Which share of In replaced by Al gives GaInN2 (R-3m) the wanted band gap

This search looks for the share of In replaced by Al at which the band gap of GaInN2 (R-3m) comes to 0.642 eV, within 0.090 eV, using PBE in the unnamed code. Only the settings 0, 33.3, 66.7 and 100 % are available for runs.

We start at 100 % and obtain 2.173 eV. Because the first run already sits at an extreme setting and its value is too high, the search can only move in one direction. The next run takes 33.3 % and yields 0.692 eV. This lies within the tolerance of the target, so the search ends here.